This entry searches 10 crystals of two elements for a density of 6.30 g/cm³, allowing a deviation of 0.30 g/cm³. Each candidate is calculated separately with PBE in VASP.

The following table gives the mean atomic mass of every candidate, which is available beforehand:

```
candidate,structure,mean atomic mass (u)
SrY3,Cu3Au type,88.58
Ti2Os,antifluorite,95.32
BP,WC type,20.89
SiSe3,Cu3Au type,66.25
Li3C4,P-6m2,9.84
HgTe,I-4m2,164.09
B5O,P1,11.67
BeSi3,Cu3Au type,23.32
BeSn3,Cu3Au type,91.29
CsAs3,Cu3Au type,89.42
```

The choice follows a trend seen in earlier results for crystals of two elements, in which a higher mean atomic mass mostly goes with a higher density.

For Li3C4, the first candidate, the calculation yields 1.20 g/cm³. Being too low, this result points to a crystal with a higher mean atomic mass. The choice falls on Ti2Os (95.32 u), which yields 8.60 g/cm³. The last two results, joined by a straight line, suggest a mean atomic mass of about 68.75 u. Among the candidates not yet calculated, SiSe3 (66.25 u) is closest. It gives 5.48 g/cm³. According to a linear estimate, a mean atomic mass of approximately 73.89 u should meet the target. The nearest of the remaining crystals is SrY3, whose mean atomic mass is 88.58 u, and the calculation gives 4.10 g/cm³. The outcome for SrY3 departs from what the mean atomic mass would suggest, moving away from the target. With this in mind, the search is continued. A higher mean atomic mass is called for, as the last value was too low. For BeSn3, with a mean atomic mass of 91.29 u, the calculation gives 6.45 g/cm³. Since this result is within the tolerance, the crystal in question is the one looked for.